The transverse speed of sound of crystals of four elements and the search for a target value

The aim is to find which of 16 crystals of four elements has a transverse speed of sound of 1.14 km/s, within 0.09 km/s. The transverse speed of sound is calculated for one candidate at a time, with MACE-MPA-0 in MACE 0.3.16. For all candidates, the mean atomic mass is known in advance. It is listed in the following table.

| candidate | structure | mean atomic mass (u) |
|---|---|---|
| LiPbIO | C2/m | 89.26 |
| SrRu2PbO6 | Amm2 | 59.30 |
| ZrHf2Ge3N8 | P1 | 55.58 |
| Ta4PtSnC4 | P3m1 | 108.56 |
| FeCoNiPt | P4/mmm | 92.14 |
| Al2GaIn3N6 | Cm | 46.02 |
| LaV2AgO6 | P4/mmm | 44.47 |
| ZrHf2SnO8 | C2/m | 57.91 |
| InFe2Co4Si | R-3m | 61.29 |
| Ni2Pd3PtSi3 | Amm2 | 79.55 |
| ZnCdW2O8 | P2 | 56.12 |
| ZnTl2SiS4 | C2/m | 78.81 |
| TiCo2SnO6 | R3 | 38.04 |
| TiW3Si2C6 | P31m | 60.64 |
| GaInAg2O4 | C2/m | 58.03 |
| ZrHfTi4N6 | Pm | 45.44 |

Among crystals of four elements, a higher mean atomic mass mostly goes with a lower transverse speed of sound, as earlier results show. The search uses this to choose the next candidate.

1. GaInAg2O4 is calculated first. The result is 2.44 km/s.
2. The result is above the target. The next candidate, LiPbIO, has a higher mean atomic mass of 89.26 u and gives 1.12 km/s.

With this result, the target of 1.14 km/s is met within the tolerance. The crystal sought has thus been found.